At what share of Ta replaced by Sb does Ta2O5 (Pmmn) reach a gap between filled and empty levels of 2.79 eV, to within 0.02 eV? Calculations with r2SCAN+rVV10 in the unnamed plane-wave code answer this. The set of possible runs is fixed: 0, 6.25, 12.5 and 25 %.

Starting at 25 %, the result is 2.10 eV. The first setting tried sits at the edge of the range, and the result was too low. Only settings on one side are left to try. 12.5 % comes next and yields 2.75 eV. Right direction, not far enough: the next run goes on to 6.25 % and gives 2.79 eV. This meets the target of 2.79 eV within the tolerance, so no further runs are needed.